# Setting the mean nearest-neighbour distance of RbTiCuN2 (P-4m2) by varying the biaxial strain in the (110) plane

We determine the biaxial strain in the (110) plane at which RbTiCuN2 (P-4m2) has a mean nearest-neighbour distance of 2.173 Å. The tolerance is 0.002 Å. Calculations use PBEsol as implemented in VASP 6.6.1. Calculations are available only at -1.6, -0.8, 0, +0.8 and +1.6 %.

At 0 %, the first calculation yields 2.189 Å. The current result is too high. It is known that stretching a crystal usually moves its atoms apart. This points to -1.6 %, which yields 2.173 Å. This is within the tolerance, so no further run is needed.